Target: a band gap of 4.7 eV, within 0.2 eV. Candidates: 9 crystals of space group P2_1. Each is calculated in turn with PBE, using GPAW 26.7.0. The crystal structures were relaxed beforehand with PBEsol.

Already known for every candidate is its mean atomic mass:

```
candidate  mean atomic mass (u)
SiGeAs2O                     53
NaCaSiHO4                    20
CoReSi2                      75
Li2H2SO5                     13
Co2SbAsS2                    63
LiAgSe                       65
HfVO4                        49
SiAsPO7                      25
GaRu2P                       76
```

Earlier results for crystals of space group P2_1 show that those with a higher mean atomic mass mostly have a smaller band gap. This guides the choice.

For HfVO4, the first candidate, the band gap is 0.0 eV.

The result is below the target. A lower mean atomic mass is needed, so Li2H2SO5 (13 u) comes next and gives 6.0 eV.

A straight line through the last two results puts the target at a mean atomic mass of about 21 u. Of those left, NaCaSiHO4 (20 u) is nearest and gives 4.7 eV.

With this result the target 4.7 eV is met, and this crystal is the answer.